Among 11 crystals that contain magnesium, a crystal is sought whose band gap is 1.505 eV ± 0.100 eV. Candidates are calculated one by one with r2SCAN in GPAW 26.7.0.

The following table gives the known mean atomic mass of all candidates.

```
candidate,structure,mean atomic mass (u)
MgHg2Te2S,P3m1,118.79
MgGe2SnSb4,Cm,96.91
MgZn2O3,P-3m1,33.84
CaMg2N2,P-3m1,23.34
Mg5In,R32,39.39
CsKMgS2,P-4m2,52.09
Mg5ZnO6,C2/m,23.57
Mg10InTl,C2,46.85
Y2MgP2Br2,R3m,60.55
MgSb2C2,P-3m1,58.37
CaMgMo2N6,Cm,34.03
```

Rule from earlier results, limited to crystals that contain magnesium: a higher mean atomic mass mostly goes with a smaller band gap. This rule guides the choice.

Run 1: CsKMgS2, 2.510 eV. Since the value lies above the target, Y2MgP2Br2 is chosen for its higher mean atomic mass of 60.55 u. It yields 1.624 eV. The value is above the target, which calls for a higher mean atomic mass. MgGe2SnSb4, at 96.91 u, gives 0.000 eV. No untried candidate has a mean atomic mass in the interval from 60.55 u to 96.91 u, which is where the results and the search rule put the wanted crystal. The search therefore stops here, after three runs. Of the crystals computed, Y2MgP2Br2 came closest, with 1.624 eV.